### Search over biaxial strain in the (100) plane for a target mean nearest-neighbour distance of Ca3Zr3Sn2C2 (P-4m2)

The task is to find the biaxial strain in the (100) plane at which the mean nearest-neighbour distance of Ca3Zr3Sn2C2 (P-4m2) reaches 2.521 Å, within 0.001 Å. This is determined by calculations with PBE in CP2K 2026.2. Only the settings -1, -0.5, 0, +0.5 and +1 % can be run.

The search starts at 0 %, with a result of 2.537 Å. The current result is too high. Since stretching a crystal usually moves its atoms apart, the next run uses -0.5 %, on the side this indicates. It gives 2.529 Å. A linear estimate from the last two points puts the target near -1.00 %. The run at -1 %, the closest available setting, gives 2.521 Å. The result is within the tolerance, so no further runs are needed. Total: three runs.